The aim is a volume per atom of 10.149 Å³ for NiO2 (P-3m1), with a tolerance of 0.007 Å³. The required biaxial strain in the (0001) plane is located by a series of PBE+D3(BJ) calculations in VASP. The settings considered here are restricted to -1, -0.5, 0, +0.5 and +1 %.

Starting at 0 %, the calculation gives 10.065 Å³. It is known that stretching a crystal usually gives it more volume. With the current value too low, the calculation was therefore repeated at +1 %, which yielded 10.166 Å³.

The results at 0 % and +1 % enclose the target. A run at +0.5 %, between the two, gives 10.129 Å³. None of the available settings reproduces 10.149 Å³ within the tolerance. It lies between the values for the adjacent settings +0.5 % and +1 %, of which +1 % is the closer, with 10.166 Å³. A straight line through both results reaches the target at approximately +0.77 %.